Here's a search for the biaxial strain in the (001) plane at which YCrO3 (Pnma) has a volume per atom of 11.10 Å³ (tolerance 0.01 Å³). All runs are PBE, done in VASP 6.6.1. Keep in mind that runs are only possible at -1.5, -1, -0.5 and 0 %, so the answer has to be one of those settings.

At 0 %, the first calculation comes out at 11.16 Å³. As the value is too high and stretching a crystal usually gives it more volume, the search shifts to -0.5 %. That run gave 11.10 Å³. This one is inside the tolerance, which ends the search.